## On the biaxial strain in the (010) plane needed for a given minimum direct gap in WMo3S8 (Pmm2)

Which biaxial strain in the (010) plane gives WMo3S8 (Pmm2) a minimum direct gap of 1.47 eV, within 0.01 eV, is determined here by calculations with r2SCAN+D3(BJ) in GPAW 26.7.0. Runs could be performed at -0.75, 0, +0.75 and +1.5 % and at no other settings.

The first run, at 0 %, gives 1.62 eV.

Too high as it stands, the result leaves the direction open, so the next run is placed at -0.75 %. It gives 1.63 eV.

Turning in the other direction, a run at +0.75 % gives 1.47 eV.

The result falls within the tolerance, which concluded the search.